## Finding the share of Si replaced by Se that gives SiO2 (rutile) the gap between filled and empty levels we want

We want to find the share of Si replaced by Se at which SiO2 (rutile) has a gap between filled and empty levels of 3.3 eV, give or take 0.2 eV. To get there, we run HSE06 in the unnamed plane-wave code. Keep in mind that the choices are 0, 6.25, 12.5 and 25 %. We can't do a run at any other setting.

The first run, at 0 %, gives 7.8 eV.

Too high on the first try, and that was at the end of the range, so there is nothing further in that direction. We go to 6.25 %, which comes out at 5.1 eV.

From a straight line through the last two runs, the target should be around 10.4 %. We run at 12.5 %, the nearest available setting, and get 4.3 eV.

If you draw a straight line through the last two points, it reaches the target near 20.3 %. So we go to 25 %, the closest available, and get 3.2 eV.

That's within the tolerance of the target, so we can stop here.